### Minimum direct gap of Ga2CS (R3m) versus strain along [0001] under uniaxial stress: search for a target value

We search for the strain along [0001] under uniaxial stress that brings the minimum direct gap of Ga2CS (R3m) to 1.48 eV, within 0.01 eV, using MS2 calculations in GPAW. Calculations are available only at -2, -1, 0, +1 and +2 %.

The run at 0 % comes first and gives 1.40 eV. The value is too low. With a single run the direction is unclear, so a second run is made at +2 %. It gives 1.34 eV.

Fitting a straight line to the last two runs puts the target near −2.7 %. At −2 %, the nearest available setting, the result is 1.48 eV. The result is within tolerance, which ends the search after three runs.